### Screening crystals that contain sulfur for a chosen density

This search covers 14 crystals that contain sulfur. The target is a density of 3.8 g/cm³, within 0.2 g/cm³, and each candidate gets its own r2SCAN+rVV10 run in the unnamed code.

We already have the mean atomic mass for each crystal, listed below.

| candidate | mean atomic mass (u) |
|---|---|
| In4Se3S (P3m1) | 91 |
| NbReS4 (P-6m2) | 68 |
| MoSnSe2S2 (P3m1) | 73 |
| CdS (zinc blende) | 72 |
| ZrTiS4 (P4/nbm) | 45 |
| Pt4SeS3O4 (P3m1) | 85 |
| Hg5TeSe3S (Imm2) | 140 |
| In4TeSe2S (P3m1) | 97 |
| BaSnS2 (P2_1/c) | 80 |
| MgS (Cmcm) | 28 |
| AlGaAg2S4 (Ama2) | 55 |
| Li12Ga4SO11 (Amm2) | 20 |
| TiNbW2Se4S4 (P-6m2) | 79 |
| Sn2SeS (R-3m) | 87 |

Earlier results for crystals that contain sulfur show that a higher mean atomic mass mostly goes with a higher density. This guides the choice.

First candidate: MoSnSe2S2, with 5.6 g/cm³. Since the result is too high, the next candidate has a lower mean atomic mass: ZrTiS4, at 45 u, giving 3.8 g/cm³. This crystal is the one we were looking for.